## Finding a crystal with a chosen mean nearest-neighbour distance among crystals that contain boron

Among 8 crystals that contain boron, the aim is to find one whose mean nearest-neighbour distance is 2.028 Å, within 0.020 Å. Each candidate is calculated in turn with optB88-vdW using CP2K. The mean atomic mass of each candidate is already known and is listed below:

```
candidate  structure  mean atomic mass (u)
GaBSbP           R3m                 58.32
GaBSbN           R3m                 54.08
InBSb2           R3m                 92.29
AlBSbN            Cm                 43.39
BP          P6_3/mmc                 20.89
GaBSbAs          R3m                 69.30
AlBPN             Cm                 20.69
Sc3TlB         Pm-3m                 70.01
```

The choice is guided by a trend seen in earlier results for crystals that contain boron: those with a higher mean atomic mass mostly show a larger mean nearest-neighbour distance.

The calculation for GaBSbP, the first candidate, gives 2.217 Å.

To bring the value down, a crystal with a lower mean atomic mass is chosen: AlBSbN, at 43.39 u. It gives 1.882 Å.

A linear estimate places the target at a mean atomic mass of about 49.90 u. The nearest candidate still available is GaBSbN, with 54.08 u, and its result is 2.038 Å.

That matches the target of 2.028 Å, and the search stops with this crystal.